Among 12 crystals of space group P6_3/mmc, we searched for one with a mean nearest-neighbour distance of 2.820 Å, within 0.030 Å, calculating one candidate at a time with VASP at the PBEsol level. The table below gives the known mean atomic mass for all candidates.

```
candidate  mean atomic mass (u)
Zr2CrN                    62.11
NaLiSe2                   46.97
Zr4Al3C6                  39.84
Si2Ge                     42.93
Na3N                      20.74
LaAlSe3                   80.56
LaInPd2                  116.64
BaReO3                    74.31
TiAlAu                    90.61
SbTe                     124.68
GaAu2                    154.55
LaGaAu                   135.20
```

In earlier results for crystals of space group P6_3/mmc, crystals with a higher mean atomic mass mostly had a larger mean nearest-neighbour distance as well, which guides the selection here. Calculated first, LaAlSe3 has a mean nearest-neighbour distance of 2.570 Å. The value lies below the target, and the next candidate, LaInPd2, has a higher mean atomic mass of 116.64 u. It yields 2.834 Å. The search therefore ends with this crystal, which is the one that was sought.